Runs with PBE in GPAW are used to pin down the biaxial strain in its plane at which the band gap of BiSbTe2Se (single layer) equals 0.724 eV, to within 0.005 eV. We can run at 0, +0.5, +1 and +1.5 % and at no other settings.

We begin at +1.5 %, which gives 0.656 eV. As the opening run used the end-most setting and the result was too low, the search can only go one way from here. +1 % gave 0.689 eV.

Drawing a straight line through the last two points puts the target near +0.47 %. We run the nearest available setting, +0.5 %, and get 0.721 eV. With 0.721 eV at +0.5 %, the target of 0.724 eV is met, and the search ends after three runs.